## Search over thickness of a film with (110) faces for the surface energy of Al (fcc)

Goal: find the thickness of a film with (110) faces at which the surface energy of Al (fcc) reaches 1.019 J/m², within 0.006 J/m². Calculated with PET-MAD-S 1.6 in UPET. We can compute at 5.6, 7.1, 8.5 and 9.9 Å and at no other settings.

Run 1, at 8.5 Å, gives 1.130 J/m². Too high. One run does not show which way to go. Second run at 9.9 Å: 1.134 J/m². Wrong way. Tried the other side, at 7.1 Å: 1.114 J/m². Step helped, but too small. Continued to 5.6 Å. Value: 1.018 J/m². This meets the target of 1.019 J/m². Done after four runs.

Table of runs, in order:

| thickness (Å) | surface energy (J/m²) |
|---|---|
| 8.5 | 1.130 |
| 9.9 | 1.134 |
| 7.1 | 1.114 |
| 5.6 | 1.018 |